Calculations with PBE+D3(BJ) in CP2K were used to find the share of Si replaced by Ge at which the lattice parameter c of Si2Sn (Cm) is 8.22 Å, within 0.01 Å. Only 0, 12.5, 62.5, 75 and 100 % can be run, and nothing in between.

A first run at 100 % yields 8.52 Å. Too high at the extreme setting means the remaining settings are all on one side. The next run uses 62.5 % and returns 8.40 Å. Right direction, too short. Going further, to 12.5 %, gives 8.26 Å. Continuing in the same direction to 0 % gives 8.22 Å. That is close enough to 8.22 Å to be within the tolerance, so no further runs are needed.